Target: a mean nearest-neighbour distance of 2.481 Å, within 0.010 Å. Candidates: 9 crystals of space group Cm. Each is calculated in turn with OFR2 in VASP 6.6.1. The table lists the mean atomic mass of all candidates, known beforehand.

| candidate | mean atomic mass (u) |
|---|---|
| Cd4Te3Se | 113.93 |
| Cd4Te2SeS | 101.98 |
| MgCdS2 | 50.21 |
| MgCdTeS | 74.09 |
| YScC3N6 | 23.09 |
| Al2GaCd3As3Se3 | 76.88 |
| Cd4TeSeS2 | 90.04 |
| MgCdTe2 | 97.98 |
| Cd4SeS3 | 78.10 |

Trend for crystals of space group Cm: higher mean atomic mass, mostly larger mean nearest-neighbour distance. Used to guide the search. First candidate: Cd4Te3Se, with 2.727 Å. Too high. Next is a crystal with a lower mean atomic mass, MgCdTe2 at 97.98 u. Result: 2.780 Å. The rule of thumb fails for MgCdTe2. Its result lies further from the target. Other things than the mean atomic mass matter too. Search continues. To bring the result down, we pick a crystal with a lower mean atomic mass, namely Al2GaCd3As3Se3 (76.88 u), and obtain 2.477 Å. This crystal meets the target. Done.